The task is to find, among 9 crystals of three elements, a crystal with a band gap of 2.4 eV within 0.1 eV. We calculate one candidate after another with optB88-vdW, using CP2K.

For every candidate, the mean atomic mass is already known. The table shows these values.

<table>
<tr><th>candidate</th><th>mean atomic mass (u)</th></tr>
<tr><td>Al2RhRu (Heusler)</td><td>64.5</td></tr>
<tr><td>Li2CN2 (I4/mmm)</td><td>10.8</td></tr>
<tr><td>GaInS2 (P-3m1)</td><td>62.2</td></tr>
<tr><td>CaGeCl4 (P4/nmm)</td><td>42.4</td></tr>
<tr><td>AlAuTe2 (P-3m1)</td><td>119.8</td></tr>
<tr><td>In2AsP (Ima2)</td><td>83.9</td></tr>
<tr><td>AlGaO3 (R3c)</td><td>28.9</td></tr>
<tr><td>Mg4ZrN4 (P-43m)</td><td>27.2</td></tr>
<tr><td>InAgO2 (R-3m)</td><td>63.7</td></tr>
</table>

Earlier results for crystals of three elements show that those with a higher mean atomic mass mostly have a smaller band gap. I use this to guide the choice.

Our first calculation treats InAgO2 and gives a band gap of 0.2 eV. The value falls short of the target. We therefore try Mg4ZrN4, which has a lower mean atomic mass of 27.2 u, and obtain 2.4 eV. The search stops here, after two runs, because this crystal meets the target closely enough.